**Young's modulus across crystals of space group Cmcm that contain oxygen: looking for a match to the target**

We looked for a crystal among 10 crystals of space group Cmcm that contain oxygen whose Young's modulus is 213 GPa, within 7 GPa, calculating one candidate at a time using PBE in the unnamed code. The formation energy of each candidate is known from earlier calculations and listed below.

| candidate | formation energy (eV/atom) |
|---|---|
| ZnGe2O5 | −1.479 |
| AsPO4 | −1.577 |
| TaCuO3 | −1.955 |
| SrLa2O4 | −3.141 |
| RbKNiO2 | −1.144 |
| TaAgO3 | −1.915 |
| MgGe2O5 | −1.848 |
| TaPO4 | −2.097 |
| NbPO4 | −2.154 |
| NaLiH4Cl2O2 | −1.355 |

The choice is guided by earlier results for crystals of space group Cmcm that contain oxygen. In these, crystals with a higher formation energy mostly have a lower Young's modulus.

1. Starting with MgGe2O5, the calculated Young's modulus is 187 GPa.
2. The result lies below the target. We therefore moved to a lower formation energy and tried TaPO4 (−2.097 eV/atom), which gives 208 GPa.

This crystal is the one we were looking for, so the search stops here.